Locating the pressure that yields a desired volume per atom for Ti2AlCu (Pmmm)

We determine the pressure at which Ti2AlCu (Pmmm) attains a volume per atom of 13.836 Å³ to within 0.070 Å³, using r2SCAN in VASP 6.6.1. No setting other than 0, 4, 8, 12 and 16 GPa can be sampled.

At 0 GPa, the initial calculation yields 15.005 Å³. 8 GPa is chosen next because the value is too high and pressure lowers the volume per atom. This run gives 14.188 Å³. Linear estimation from the two latest runs gives about 11.4 GPa. The nearest available setting is 12 GPa, which returns 13.852 Å³. This value falls inside the tolerance, which concludes the search.